# Searching films that contain indium for a crystal with a chosen electron affinity

Calculations with PBEsol in VASP, one candidate at a time, are used to find which of 12 films that contain indium has an electron affinity of 4.590 eV, allowing 0.070 eV. The table below gathers the band gap of each candidate, taken from earlier calculations.

| candidate | crystal structure | film | band gap (eV) |
|---|---|---|---|
| Al3In2SbAs4(11-20) | R3m | 6.3 Å | 0.314 |
| YSc3InN5(110) | I4mm | 9.2 Å | 0.674 |
| Ga3InSb2AsP(010) | Cm | 10.5 Å | 0.645 |
| Al4InP5(11-20) | R3m | 7.8 Å | 1.294 |
| ScZnInO4(11-20) | R3m | 3.4 Å | 2.364 |
| GaInAsP(010) | Pm | 18.3 Å | 0.909 |
| Sc3AlIn2N6(100) | C2/m | 9.5 Å | 0.464 |
| In2BiP(11-20) | R3m | 4.4 Å | 1.308 |
| In6SbAs3P2(10-10) | P31m | 6.4 Å | 0.923 |
| InI(010) | Cmcm | 6.2 Å | 1.941 |
| AlIn2Sb2As(11-20) | P3m1 | 4.4 Å | 1.335 |
| Al2Ga2InP5(100) | Imm2 | 3.9 Å | 1.705 |

In earlier calculations on films that contain indium, a larger band gap has mostly been accompanied by a smaller electron affinity, which gives the search a sensible direction.

For In2BiP(11-20), the first crystal tried, the result is 3.544 eV. The value lies below the target. A smaller band gap is needed, and Al3In2SbAs4(11-20), with 0.314 eV, gives 4.836 eV. On a linear estimate from the last two results, the target lies at a band gap near 0.503 eV. Sc3AlIn2N6(100), with 0.464 eV, is the closest of the remaining crystals and gives 3.625 eV. After three runs, the search ends without a match. Judging by the results gathered so far and the rule that steered the search, the crystal we are looking for should have its band gap somewhere between 0.314 eV and 0.464 eV, yet none of the candidates still untried falls in that window. The nearest result came from Al3In2SbAs4(11-20), at 4.836 eV.